**Search over pressure for a specified mean nearest-neighbour distance of KLaTiO4 (P4/nmm)**

At what pressure does KLaTiO4 (P4/nmm) have a mean nearest-neighbour distance of 2.084 Å, within 0.002 Å? This is determined by calculation, using PBEsol in VASP. The settings that can be calculated are 0, 2.5, 5 and 7.5 GPa. Values in between cannot be run.

A first calculation at 0 GPa yields 2.110 Å. It is known that pressure usually brings the atoms closer together. As the present value is too high, the next run uses 5 GPa, which returns 2.083 Å. The value falls within tolerance, which concludes the search after two runs.